At which biaxial strain in the (100) plane does SiSe2 (Ibam) reach a minimum direct gap of 2.949 eV, within 0.010 eV? This is answered with HSE06@PBE calculations in GPAW. Structure relaxation had been done separately with r2SCAN+D3(BJ). Only the settings -1.5, 0, +1.5 and +3 % are available for calculation.

At 0 %, the first run yields 2.857 eV. The value is too low. The direction is not yet known, so a further run is made at +1.5 %. It yields 2.955 eV. The target is met within the tolerance. The search ends with this run. Interpolation between the runs puts exactly 2.949 eV at about +1.41 %.